Which pressure gives HgPI2N (Amm2) a band gap of 0.582 eV? A deviation of up to 0.020 eV is accepted. The band gap is calculated with LDA in Quantum ESPRESSO 7.5. Before these calculations, each structure was relaxed with rev-vdW-DF2. The available settings are 0, 1, 2, 3 and 4 GPa. No others can be computed.

We start at 4 GPa and get 0.506 eV.

The value from the first run is too low. That run used an extreme setting, so every remaining setting lies on one side. We try 3 GPa next and get 0.584 eV.

Close enough to the target of 0.582 eV. The search ends after two runs.